**Worked example: a target minimum optical phonon frequency among crystals with the Heusler structure**

Which of these 13 crystals with the Heusler structure reaches a minimum optical phonon frequency of 88.0 cm⁻¹, within 6.0 cm⁻¹? Candidates are calculated singly with PBEsol in Quantum ESPRESSO.

The table below lists the mean atomic mass of each candidate, known in advance.

```
candidate  mean atomic mass (u)
MnNi2Sb                      74
NbAlCu2                      62
NbAlRu2                      81
Co2NiSi                      51
HfGaNi2                      91
Mg2AuAs                      80
Al2NiMo                      52
MgZnCd2                      79
Cs2IBr                      118
MgZnCu2                      54
NaLi2P                       17
YCdAu2                      149
ScInCu2                      72
```

Guide: in earlier results for crystals with the Heusler structure, the minimum optical phonon frequency is mostly lower where the mean atomic mass is higher. Calculating MgZnCu2 first yields a minimum optical phonon frequency of 126.9 cm⁻¹. Since the value is too high, MgZnCd2 follows, its mean atomic mass being higher at 79 u. It yields 89.5 cm⁻¹. This crystal meets the tolerance and ends the search.